For TiO2 (Fd-3m), we seek the biaxial strain in the (001) plane that yields a volume per atom of 25.56 Å³ to within 0.03 Å³, by means of PBE+U calculations in SIESTA 5.4.2. The settings considered here are limited to -2.4, -1.2, 0, +1.2 and +2.4 %.

The first calculation, at -2.4 %, gives 25.38 Å³.

The present value is too low. Because stretching a crystal usually gives it more volume, the appropriate next setting is 0 %, and this yields 25.68 Å³.

From a linear estimate through the last two points, the target should lie at roughly -1.0 %. At -1.2 %, the closest available setting, we obtain 25.54 Å³.

Agreement with 25.56 Å³ is thus achieved within the tolerance, concluding the search after three runs.